### Searching sheets that contain aluminium for a given band gap

Among 11 sheets that contain aluminium, which one has a band gap of 1.42 eV to within 0.09 eV? I find out by calculating candidates one by one with LDA, in CP2K.

Earlier calculations give the following values of mean nearest-neighbour distance for the candidates.

| candidate | form | mean nearest-neighbour distance (Å) |
|---|---|---|
| AlN | single layer | 1.7786 |
| Al2SeS | 2 layers | 2.3620 |
| AlGa2In3Se3S3 | single layer | 2.4623 |
| AlBCO | single layer | 1.6888 |
| AlSb | single layer | 2.7612 |
| Al2TeSe | 2 layers | 2.5300 |
| Al2GaSe2S | single layer | 2.3612 |
| AlSe | 5 layers | 2.4404 |
| AlP | single layer | 2.2458 |
| AlBiS3 | single layer | 2.4044 |
| Al2GeI2 | parallel, I over I | 2.7159 |

I choose candidates with the help of earlier results for sheets that contain aluminium: in these, the mean nearest-neighbour distance and the band gap mostly move in opposite directions, so a larger mean nearest-neighbour distance points to a smaller band gap.

1. AlP comes first and gives 2.25 eV.
2. Since the result lies above the target, I choose a candidate with a larger mean nearest-neighbour distance. It is Al2TeSe (2.5300 Å), and the result is 1.41 eV.

So Al2TeSe is the answer, with 1.41 eV, found in two runs.